We look for the biaxial strain in its plane at which the minimum direct gap of WMoSe4 (single layer) reaches 1.58 eV, within 0.01 eV, using PBEsol in SIESTA 5.4.2. Any run has to use one of -0.5, 0, +0.5 and +1 %.

First, at +0.5 %: 1.54 eV.

This lies below the target. A second run at +1 % sets the direction and gives 1.50 eV.

Drawing a straight line through the last two points puts the target near 0.00 %. We run the closest available setting, 0 %, and get 1.58 eV.

Target reached: 0 % gives 1.58 eV, using three runs in total.

All runs, in the sequence in which they were carried out, are collected here.

<table>
<tr><th>strain (%)</th><th>minimum direct gap (eV)</th></tr>
<tr><td>0.5</td><td>1.54</td></tr>
<tr><td>1</td><td>1.50</td></tr>
<tr><td>0</td><td>1.58</td></tr>
</table>